Calculations with WC in Quantum ESPRESSO 7.5 are used to find the pressure at which the mean nearest-neighbour distance of MgGeN2 (P3m1) comes to 1.8546 Å, allowing a deviation of 0.0010 Å. The available settings are restricted to 0, 2, 4, 6 and 8 GPa, and no intermediate values can be computed.

The first run, at 0 GPa, gives 1.8787 Å. The next run uses 4 GPa and gives 1.8661 Å. This setting was chosen because the value so far was too high, and pressure usually brings the atoms closer together. A linear estimate from the last two results places the target near 7.7 GPa. The run is therefore made at 8 GPa, the closest setting available, and yields 1.8550 Å. It agrees with the target of 1.8546 Å within the tolerance, which concludes the search.